## Finding the biaxial strain in the (0001) plane at which LiNbO3 (R3c) reaches a given volume per atom

We want to find the biaxial strain in the (0001) plane that brings the volume per atom of LiNbO3 (R3c) to 10.88 Å³, with a tolerance of 0.03 Å³, using r2SCAN calculations in the unnamed plane-wave code. The setting cannot be varied freely here, because results can be obtained at -2, -1, 0, +1 and +2 % and at no other values.

Our first run is made at −1 %, and it gives 10.43 Å³. At this stage the value is too low. It is known that stretching a crystal usually gives it more volume, and so the setting +1 % should bring the value closer to the target. The run gives 10.73 Å³.

Drawing a straight line through the last two results, we expect the target near +2.0 %. We therefore run at +2 %, the closest setting available, and obtain 10.89 Å³. This falls within the tolerance, and with it the search ends after three runs in all.

To close the exercise, the table below summarizes each run in the sequence in which it was made.

```
strain (%)  volume per atom (Å³)
−1                         10.43
1                          10.73
2                          10.89
```